For CoMoB (Pnma), we searched for the biaxial strain in the (010) plane that brings the density to 8.741 g/cm³, allowing a deviation of 0.009 g/cm³, using LAK as implemented in VASP 6.6.1. Runs are available at -1, -0.5, 0, +0.5 and +1 % and at no other settings.

At +0.5 %, the starting point, the result is 8.787 g/cm³. The value so far is too high. Since stretching a crystal usually lowers its density, the next run moved to +1 %, which gave 8.741 g/cm³. This meets the target of 8.741 g/cm³ within the tolerance, which concludes the search.